**Which of the films with (11-20) faces reaches a target ionisation energy**

The target is an ionisation energy of 5.05 eV, with a tolerance of 0.09 eV. We compute candidates from 13 films with (11-20) faces one after the other, using BLYP in SIESTA. Before these calculations, we relax the crystal structures with PBE. The table below lists the band gap of each candidate from earlier calculations.

```
candidate          crystal structure             film  band gap (eV)
Ga2InSb2As(11-20)               P3m1            4.4 Å           1.21
B4AsPN2(11-20)                   R3m            5.9 Å           0.96
ZnGeN2(11-20)                    R3m            4.8 Å           0.56
Y2Ni2BiSb(11-20)                 R3m            9.1 Å           0.16
MgZn4Se4S(11-20)                 R3m            6.1 Å           2.38
Na3I2Cl(11-20)                 P-3m1            8.8 Å           3.55
Al2Ga3AsP4(11-20)                R3m            7.9 Å           1.41
Pb4TeSeS2(11-20)                 R3m           11.0 Å           0.85
Si3Ge(11-20)                     R3m  7.8 Å, H-capped           1.40
CaZrPN(11-20)                    R3m            7.1 Å           0.83
MgAlGaO4(11-20)                  R3m            6.3 Å           2.50
CdPbSeS(11-20)                   R3m            4.2 Å           1.91
Cd2HgSeS2(11-20)                P3m1            6.4 Å           1.51
```

Earlier results indicate that, among films with (11-20) faces, the ionisation energy is mostly higher when the band gap is larger. We let this guide the search.

The first candidate is MgZn4Se4S(11-20), and its ionisation energy comes out as 5.48 eV. Too high. Next comes CdPbSeS(11-20), with a smaller band gap of 1.91 eV. We obtain 4.99 eV. With its value inside the tolerance around the target of 5.05 eV, this crystal completes the search after two runs.